Which of 14 crystals that contain bismuth has a minimum direct gap of 1.57 eV, within 0.10 eV? We calculated the minimum direct gap for one candidate at a time with RPBE in SIESTA. The table gives the mean nearest-neighbour distance of each candidate, taken from earlier calculations.

| candidate | mean nearest-neighbour distance (Å) |
|---|---|
| LaSc2BiO6 (R32) | 2.17 |
| LiZrHfBiO6 (I-4) | 2.18 |
| TaPb2BiS6 (C2/m) | 2.59 |
| K2CuBiBr6 (Fm-3m) | 2.96 |
| La2AlBiO6 (P-6m2) | 2.19 |
| KBiF4 (Cmmm) | 2.36 |
| La2InBiO6 (P-6m2) | 2.30 |
| KHf2BiO6 (Amm2) | 2.17 |
| Mn2BiBr (P-6m2) | 2.93 |
| InBiF4 (Cmmm) | 2.38 |
| KBiO2 (R-3m) | 2.59 |
| Zr4Co4BiSb3 (P-43m) | 2.67 |
| LaAl2BiO6 (R32) | 2.05 |
| KHf2BiO6 (Pmm2) | 2.18 |

Among earlier results for crystals that contain bismuth, those with a larger mean nearest-neighbour distance mostly have a smaller minimum direct gap, which guides the choice here. We began with TaPb2BiS6, which gives 0.71 eV. Too low. A smaller mean nearest-neighbour distance should help, so KBiF4 (2.36 Å) comes next, giving 3.62 eV. The value is too high, so the next candidate, InBiF4, has a larger mean nearest-neighbour distance (2.38 Å). It yields 1.67 eV. This crystal matches the target of 1.57 eV, and the search stops.